# Finding a wanted density among crystals that contain gold

Which of 10 crystals that contain gold has a density of 6.765 g/cm³, within 0.200 g/cm³? You calculate the density for one candidate at a time with PBEsol in the unnamed code.

You start from the known mean atomic masses of the candidates, listed below.

| candidate | mean atomic mass (u) |
|---|---|
| Li4CuAuSb2 (R3m) | 66 |
| CuAu2 (I4/mcm) | 152 |
| AuSn2 (fluorite) | 145 |
| NiAuF6 (P3) | 46 |
| Ni5AuSn6 (R-3) | 100 |
| NiAuSn2 (P-3m1) | 123 |
| Al3Au (P6_3/mmc) | 69 |
| CuAg3Au2Sn6 (R-3) | 124 |
| CuAuPd2Sn2 (P-3m1) | 118 |
| NaAuSe (P4/nmm) | 100 |

The choice follows a trend from earlier results for crystals that contain gold. Where the mean atomic mass is higher, the density is mostly higher as well.

The search begins with NiAuSn2. The calculation yields a density of 10.649 g/cm³. That is too high, so the next candidate has a lower mean atomic mass: Li4CuAuSb2, with 66 u. It gives 6.802 g/cm³. That matches the target of 6.765 g/cm³, and the search ends after two runs.